Share of Si replaced by Sn needed for a target mean nearest-neighbour distance of Si (diamond)

Task: set the share of Si replaced by Sn so that the mean nearest-neighbour distance of Si (diamond) is 2.6428 Å, within 0.0300 Å. Method: PBE. Program: VASP. Runs are possible only at 0, 12.5, 50, 75 and 100 %.

At 0 %, the first run gives 2.3680 Å. The value from the first run is too low. That run used an extreme setting, so only one direction is left. We take 12.5 % next. The result is 2.4127 Å. From the last two runs, a straight line puts the target at about 77 %. At 75 %, the closest setting, the run gives 2.7158 Å. A linear estimate from the last two runs gives about 60 %. The run is made at 50 %, the nearest setting. Result: 2.6281 Å. The result is close enough to the target. No further run is needed.